Sought here is the share of Cs replaced by K at which Cs3GaCl6 (Fm-3m) attains a mean nearest-neighbour distance of 2.7428 Å, within 0.0030 Å, as calculated with PBEsol in VASP 6.6.1. At present, runs can be set up at 0, 33.3, 66.7 and 100 % only.

Starting at 100 %, the calculation yields 2.6787 Å. A value that is too low, from a first run at an extreme setting, leaves settings on one side only. Next in line was 66.7 %, which gave 2.7440 Å. With this, the search is complete after two runs. For exactly 2.7428 Å, interpolation between the runs suggests a setting of about 67.3 %.